Finding the biaxial strain in the (11-20) plane that gives Al2AsP (R3m) a desired minimum direct gap

For Al2AsP (R3m), the biaxial strain in the (11-20) plane is sought at which its minimum direct gap comes to 2.058 eV, within 0.020 eV, by means of PBE+D4 calculations performed with CP2K. Calculations are available only at -3.6, -2.4, -1.2 and 0 %, so the answer can be given only in terms of these settings.

The first setting tried is -3.6 %, which gives 1.894 eV. The opening run used a setting at the limit of the range, and its value turned out to be too low. This left only one side of the range open, so the search moved on to -2.4 %, where the value was 2.060 eV. With this value inside the tolerance, the search is complete, having taken two runs in total.